We wish to determine the pressure that brings the mean nearest-neighbour distance of Cs4Au6S5 (P31m) to 2.636 Å, to within 0.002 Å. The calculations are made in the unnamed plane-wave code with r2SCAN. In the present case, a calculation can be run at 0, 0.5, 1 and 2 GPa only.

We begin at 0 GPa and obtain 2.647 Å. Our result is too high, and we use what is known to decide the next step. As pressure usually brings the atoms closer together, the appropriate setting is 0.5 GPa. With it we obtain 2.636 Å. This is within the tolerance of the target, so the search ends here after two runs.